The study searches 11 crystals that contain sulfur for one with a transverse speed of sound of 2.055 km/s, within 0.040 km/s. We compute the transverse speed of sound for one candidate after another, using PET-MAD-S 1.6 in UPET 0.3.1. Earlier calculations give the mean nearest-neighbour distance of each candidate, as the table lists.

```
candidate             mean nearest-neighbour distance (Å)
Lu4Se3S (Pm-3m)                                    2.7799
Cd6TeSe3S2 (Pm)                                    2.6095
Zn2HgS3 (P3m1)                                     2.3777
Hg4Te2SeS (P3m1)                                   2.6970
Hf2SN2 (P6_3/mmc)                                  2.2512
LiAgGeS3 (P2_1)                                    2.2852
Ga2InCu3Se3S3 (P31m)                               2.3349
Mg10TeSe8S (Cm)                                    2.5622
Mg2AlAgS4 (Ama2)                                   2.3314
MgBe4Se4S (Imm2)                                   2.2458
Zn6Te5S (P-4m2)                                    2.5806
```

The search draws on earlier results for crystals that contain sulfur, in which the transverse speed of sound is mostly lower where the mean nearest-neighbour distance is larger. The first candidate is Hg4Te2SeS, and its transverse speed of sound comes out as 1.231 km/s. The value falls short, so we move to Zn2HgS3, with a smaller mean nearest-neighbour distance of 2.3777 Å. It returns 2.088 km/s. This crystal is the one the search looks for, so it ends here.